For AlGaO3 (R-3), the biaxial strain in the (0001) plane giving a minimum optical phonon frequency of 182.81 cm⁻¹, with a tolerance of 0.30 cm⁻¹, was searched for. The calculations were carried out at the PET-MAD-S 1.6+D3(BJ) level using UPET 0.3.1. No runs can be carried out except at -1.6, -0.8, 0, +0.8 and +1.6 %.

The search was started at +0.8 %. The result was 183.44 cm⁻¹.

The first value lies above the target. To establish which way to proceed, a second run was carried out at 0 %. The result was 185.34 cm⁻¹.

The previous change increased the deviation from the target. The direction was therefore reversed, and a run at +1.6 % gave 182.11 cm⁻¹.

The target of 182.81 cm⁻¹ is bracketed by the results for +0.8 % and +1.6 %, two neighbouring settings, yet it is not met within the tolerance by either. Of the two, +0.8 % comes closest, with 183.44 cm⁻¹. If a straight line is drawn between the results, the target is reached at about +1.18 %.